We want to find the pressure at which ReB2 (P6_3/mmc) has a basal-plane Drude plasma energy of 4.69 eV, within 0.01 eV. To find it, we use calculations with PBEsol, carried out in the unnamed code. Calculations are available only at the following settings: 0, 4, 8, 12 and 16 GPa.

Our starting point is 0 GPa, which gives 4.56 eV. Since the first run already sat at one end of the range of settings and its value was too low, the remaining candidates all lie on one side of it. Of these, 4 GPa comes next, and it gives 4.61 eV. From a straight line through the two most recent results, the target lies at about 10.4 GPa. So the next run is at 12 GPa, the nearest available setting. It gives 4.69 eV. That is close enough to 4.69 eV, and the search stops after three runs.